This search looks through 13 crystals of space group P-3m1 that contain nitrogen for an elastic constant C44 of 126 GPa, within 5 GPa. I ran SevenNet-l3i5 calculations in SevenNet 0.13.0 for one candidate after another.

From earlier calculations I already have the formation energy for every candidate, as shown in the following table.

| candidate | formation energy (eV/atom) |
|---|---|
| HfWN2 | -0.7569 |
| CrMoN2 | -0.4446 |
| TaMo2C2N | -0.1930 |
| HfTi2CN2 | -1.5016 |
| WMoN2 | -0.3132 |
| Hf2CrN3 | -1.3316 |
| Sc2AlN3 | -1.6513 |
| SrCa2N2 | -0.6921 |
| TaW2N3 | -0.2626 |
| TaNbN2 | -0.9563 |
| ZrHf2C2N | -1.2833 |
| Hf2TaC2N | -1.2241 |
| TiMoN2 | -0.9710 |

I guide the choice by a trend seen in earlier results for crystals of space group P-3m1 that contain nitrogen: those with a higher formation energy mostly have a lower elastic constant C44. I started with TaNbN2 and obtained 163 GPa. To bring the value down, I picked SrCa2N2, with a higher formation energy (-0.6921 eV/atom), and got 40 GPa. Since the value falls short of the target, I took HfWN2, whose formation energy is lower at -0.7569 eV/atom. The result was 76 GPa. I stopped after three runs without finding the crystal. Given the search rule and my results, its formation energy should lie between -0.9563 eV/atom and -0.7569 eV/atom, and every untried candidate falls outside that range. The best I reached was 163 GPa for TaNbN2.